Here the question is which of 8 crystals that contain sodium reaches an effective electron mass of 0.326 mₑ, give or take 0.010 mₑ. The effective electron mass is computed for one candidate at a time, with mBEEF in VASP 6.6.1. Earlier calculations provide the band gap of all candidates, listed here.

```
candidate      structure  band gap (eV)
NaGaSnS4             I-4          2.953
BaNa2SiSe4         I-42m          3.045
BaNa2SiTe4         I-42m          1.779
KNaNb2O6             R3m          3.262
NaLi2As          Heusler          1.786
Na4InBH8Cl2O8      P-4m2          4.416
NaLi2P           Heusler          2.182
BaNa2SiS4          I-42m          3.688
```

Earlier results for crystals that contain sodium show that those with a larger band gap mostly have a larger effective electron mass, and we use this to guide the choice.

Starting with NaGaSnS4, we obtain 0.506 mₑ. The result lies above the target, so we pick NaLi2P, whose band gap of 2.182 eV is smaller. Its result is 0.326 mₑ. With this result inside the tolerance, the search stops here, after two runs.